The task is to find which of 12 crystals that contain scandium has a minimum direct gap of 4.62 eV, within 0.20 eV. The minimum direct gap is calculated for one candidate at a time with LDA in SIESTA 5.4.2. The geometries were not relaxed in these calculations but taken from an earlier relaxation with r2SCAN.

The mean atomic mass is already known for every candidate and is listed below.

```
candidate    structure  mean atomic mass (u)
ScZn4AlO7     P6_3/mmc                  34.3
Sc3In4BN8         P3m1                  44.8
ScAl3In4N8          Pm                  43.6
Sc2TaNbO8           P2                  41.0
MgSc2GeO6       P2_1/c                  28.3
Y2Sc3Al3N8          Cm                  31.6
YSc2InN4          C2/m                  43.7
ScGa5N6          P-4m2                  39.8
Y2Sc2AlInN6       P2/m                  41.1
KScAg4O4         I-4m2                  58.0
ScPO4         I4_1/amd                  23.3
Sc2ZnGeO6        P-6m2                  32.4
```

Among crystals that contain scandium, a higher mean atomic mass has in earlier results mostly gone with a smaller minimum direct gap, and the selection is made accordingly.

First, Sc2TaNbO8 was calculated, giving 3.56 eV. As the value is too low, the search moved to a lower mean atomic mass, choosing ScZn4AlO7 (34.3 u). The calculation gave 2.06 eV. The rule of thumb did not hold for ScZn4AlO7, whose result lies further from the target. The mean atomic mass alone is not decisive, so the search proceeds. As the value is too low, the search moved to a lower mean atomic mass, choosing ScPO4 (23.3 u). The calculation gave 4.70 eV. This identifies the crystal in question, and no further candidates were examined.